We require a crystal, from 11 crystals of space group P-4m2, whose volume per atom is 34.0 Å³ (tolerance 0.5 Å³). Each candidate is calculated in turn with VASP at the PBEsol level. The mean atomic mass of each candidate is already known and is listed below.

```
candidate   mean atomic mass (u)
La2Bi2S4OF                  85.9
ZnAs2C                      56.8
LiTlS2                      68.9
Tl2SbP3                    103.9
GaInP2                      61.6
BeGeSb2                     81.3
LiTlSe2                     92.3
CdSiN2                      42.1
BeAs2C                      42.7
AgI2                       120.6
Al3Cu                       36.1
```

In crystals of space group P-4m2, earlier calculations show the volume per atom tending to be larger when the mean atomic mass is higher. Candidates are chosen with this in mind.

1. We began with LiTlS2, which gives 23.2 Å³.
2. Next comes AgI2, chosen for its higher mean atomic mass of 120.6 u because the last result was too low, and it yields 34.0 Å³.

This crystal fits the target, and the search stops here.